At which share of Si replaced by C does the mean nearest-neighbour distance of Si3Ge4Sn3 (Cm) come to 2.308 Å, within 0.020 Å? This is determined from PBE calculations carried out in GPAW 26.7.0. Within the present scheme, calculations are possible exclusively at 0, 33.3, 66.7 and 100 %.

The first run, at 66.7 %, gives 2.253 Å. As the result is too low and its dependence on the setting is not yet known, a second run follows at 100 %, which yields 2.207 Å.

A straight line through the last two runs reaches the target at about 27 %. The nearest available setting, 33.3 %, gives 2.367 Å. The available settings do not include one that reaches 2.308 Å within the tolerance. The results for the neighbouring settings 33.3 % and 66.7 % lie on either side of it, with 66.7 % the closer at 2.253 Å. Linear interpolation between these results gives about 51 %.